**Finding the biaxial strain in the (001) plane at which Y6ScInN8 (P2/m) reaches a target density**

To locate the biaxial strain in the (001) plane at which Y6ScInN8 (P2/m) attains a density of 5.939 g/cm³ within 0.009 g/cm³, we performed PET-OMat-S calculations in UPET at several settings. The setup permits computations at -0.5, 0, +0.5 and +1 %, and no further settings are included in the series.

The search opens with a run at +0.5 %, which gives 5.878 g/cm³. As the current result is too low and stretching a crystal usually lowers its density, the search continues on the side this indicates, with 0 %. That run gives 5.922 g/cm³. The last step went in the right direction but not far enough, so we continue further to −0.5 %, which gives 5.967 g/cm³. Since −0.5 % and 0 % are adjacent settings whose results bracket the target of 5.939 g/cm³, and neither result falls within the tolerance, the search closes without success. The best available choice is 0 %, at 5.922 g/cm³, and the straight line joining the two results meets the target at about −0.19 %.